Here, 11 crystals that contain phosphorus are candidates, and the task is to find one whose minimum optical phonon frequency is 64.1 cm⁻¹, within 4.0 cm⁻¹. Minimum optical phonon frequency is calculated for each in turn with PBE+D3(BJ) in CP2K. For the candidates, earlier calculations provide the volume per atom listed here.

```
candidate  structure  volume per atom (Å³)
Al2PN            R3m                14.893
GaAlP2          P3m1                20.327
GaIn2AsP2       Imm2                24.824
Al3AsP2         P3m1                21.084
Al3As2P         P3m1                21.933
Al2AsP         P-4m2                21.541
Al2AsP           R3m                21.517
Ga2AsP           R3m                21.648
In4AsP3         Amm2                26.518
In2AsP         P-4m2                27.232
Ga4PN3         P-43m                13.646
```

Earlier results for crystals that contain phosphorus show that those with a larger volume per atom mostly have a lower minimum optical phonon frequency, and this guides the choice.

The search begins with Al3AsP2, which gives 77.7 cm⁻¹. Ga2AsP follows, as its volume per atom of 21.648 Å³ is larger and the last result was too high. The result is 69.6 cm⁻¹. Too high. Next comes Al3As2P, whose volume per atom is larger at 21.933 Å³, and it gives 67.2 cm⁻¹. This matches the target of 64.1 cm⁻¹ within the tolerance, and after three runs the crystal sought has been found.